Among 10 crystals that contain magnesium, one with an elastic constant C13 of 41 GPa (tolerance 1 GPa) is sought. Candidates are calculated one by one using PET-MAD-S 1.6 in UPET 0.3.1.

The mean nearest-neighbour distance of each candidate is known from earlier calculations and is listed below.

```
candidate	structure	mean nearest-neighbour distance (Å)
Mg3Hg2Te5	I-4m2	2.808
MgCd2AsP	P3m1	2.694
Mg2Cu4Se3S3	P3m1	2.331
Mg2ZnCdS4	I-42m	2.395
MgCu2GeTe4	I-4	2.607
Mg2MoP2F	P-6m2	2.182
Mg3ZnHg2Te6	P3m1	2.773
K2Mg3Ga3	R3m	3.089
LuMg	WC type	3.321
MgTiB4	P6/mmm	1.978
```

Guiding rule, from earlier results for crystals that contain magnesium: the mean nearest-neighbour distance and the elastic constant C13 mostly move in opposite directions, so a larger mean nearest-neighbour distance points to a lower elastic constant C13.

Mg2Cu4Se3S3 is calculated first and gives 48 GPa.

The result is too high. MgCu2GeTe4, with a larger mean nearest-neighbour distance (2.607 Å), follows and gives 41 GPa.

This crystal meets the target, and no further candidates need to be checked.